# Which biaxial strain in the (110) plane gives In4SbAs2P (P-42m) the mean nearest-neighbour distance we want

So for In4SbAs2P (P-42m), we're looking for the biaxial strain in the (110) plane where the mean nearest-neighbour distance comes out at 2.5992 Å, within 0.0020 Å. The runs are PBEsol, done in VASP 6.6.1. The choices are -3, -2, -1 and 0 %. Those are the only settings we can run.

Let's begin at 0 %. We get 2.6250 Å. Our value is too high. Because stretching a crystal usually moves its atoms apart, the next step is -2 %. It gives 2.5997 Å. This one is within the tolerance. So we are finished. It took two runs.